**A target longitudinal speed of sound among crystals that contain germanium**

Target: a longitudinal speed of sound of 3.3 km/s, within 0.1 km/s, among 12 crystals that contain germanium. Each candidate is calculated in turn using SevenNet-0 in SevenNet 0.13.0.

The mean nearest-neighbour distance of each candidate, from earlier calculations, is listed below.

| candidate | structure | mean nearest-neighbour distance (Å) |
|---|---|---|
| Si7Ge4Sn | Cm | 2.4096 |
| ZrHfGe2O8 | P2 | 1.9176 |
| MgGeO3 | Pnma | 1.9486 |
| Si5Ge3SnC3 | Cm | 2.0520 |
| Ge9Sn | R3m | 2.5094 |
| NiIr3Si2Ge2 | Fmm2 | 2.4672 |
| Co3W3Si2Ge | P-62m | 2.3852 |
| ZnCdGeSnO6 | R3 | 1.9543 |
| HfSi3Ge2N8 | C2 | 1.7772 |
| Ge2SnN4 | R3m | 2.0042 |
| GeSn5N8 | Pm | 1.9990 |
| CoPtSiGe | Pmn2_1 | 2.3649 |

For crystals that contain germanium, earlier data link a larger mean nearest-neighbour distance to a lower longitudinal speed of sound in most cases, and this steers the selection.

The first candidate is Si7Ge4Sn, with a longitudinal speed of sound of 5.5 km/s. As the value is above the target, Ge9Sn is chosen next for its larger mean nearest-neighbour distance of 2.5094 Å. It yields 3.3 km/s. This crystal is the one sought, and the search ends.